## Volume per atom of AlB3P2N2 (R3m) as a function of pressure

We look for the pressure that gives AlB3P2N2 (R3m) a volume per atom of 10.118 Å³, to within 0.020 Å³. Each run is a PBE calculation in CP2K. Each run must use one of the listed settings. These are 0, 3, 6 and 9 GPa.

We start at 9 GPa. The result is 9.683 Å³. We know that pressure lowers the volume per atom. The current value is too low. This points to 6 GPa as the next setting. The result is 9.819 Å³. The linear estimate from the last two runs is −0.6 GPa. Nearest to that is 0 GPa, which gives 10.122 Å³. It meets the tolerance. In total the search took three runs.